Finding a suitable volume per atom among crystals of space group P6_3/mmc

The aim is to find, among 12 crystals of space group P6_3/mmc, a crystal with a volume per atom of 20.112 Å³, allowing 0.900 Å³. Calculations with r2SCAN in GPAW are done for one candidate after another.

We start from the mean atomic mass of the candidates, which is known and listed here.

```
candidate  mean atomic mass (u)
ZrOs2                       157
Ti3Sn                        66
Al3Ge                        38
CsLiS                        57
ReC2                         70
GeTe                        100
TiSb                         85
K3Bi                         82
MgMoN2                       37
Zr3Al3C5                     38
RbO                          51
Zr2InB                       77
```

For crystals of space group P6_3/mmc, earlier results indicate that the volume per atom is mostly larger where the mean atomic mass is higher. This relation helps in choosing which candidate to try. We begin with K3Bi, for which the calculation gives 44.984 Å³. Being above the target, this result leads us to MgMoN2, which has a lower mean atomic mass of 37 u. The calculation returns 9.644 Å³. A straight line through the last two results puts the target at a mean atomic mass of about 50 u. Among the remaining candidates, RbO comes nearest, at 51 u, and it gives 20.676 Å³. That crystal meets the target within the tolerance, so the search concludes here, having taken three runs.